**Which of the crystals that contain calcium has the wanted maximum zone-centre phonon frequency without LO shift**

The target is a maximum zone-centre phonon frequency without LO shift of 178.17 cm⁻¹, with a tolerance of 20.00 cm⁻¹, among 12 crystals that contain calcium. Each candidate is calculated separately with SevenNet-l3i5 in SevenNet.

Earlier calculations already provide the bulk modulus of all candidates:

```
candidate      structure  bulk modulus (GPa)
Ca3Ga              Fm-3m               25.75
CaHf2O5             Cmcm              145.56
Ca2ZrSnO6             Pm              115.88
Na2Ca6BiSbO12        R-3               79.69
K2CaF4            I4/mmm               36.43
Ca2MgZn3O6            R3               98.40
Sr2CaF6             Immm               74.10
BaCaFe2O6         P4/mmm              117.68
CaZn2O3               C2              102.43
CaZrNi2Sb2           R3m               85.73
CaHf2SnO6         P4/mmm              166.49
Ca2NbAlO6          Fm-3m              175.98
```

Among crystals that contain calcium, a higher bulk modulus has mostly gone with a higher maximum zone-centre phonon frequency without LO shift in earlier results, so the next candidate is chosen accordingly.

First up is K2CaF4. Its maximum zone-centre phonon frequency without LO shift comes out at 413.58 cm⁻¹.

To bring the value down, the next candidate has a lower bulk modulus: Ca3Ga (25.75 GPa). The result is 175.52 cm⁻¹.

This is close enough to 178.17 cm⁻¹, and the search ends here after two runs.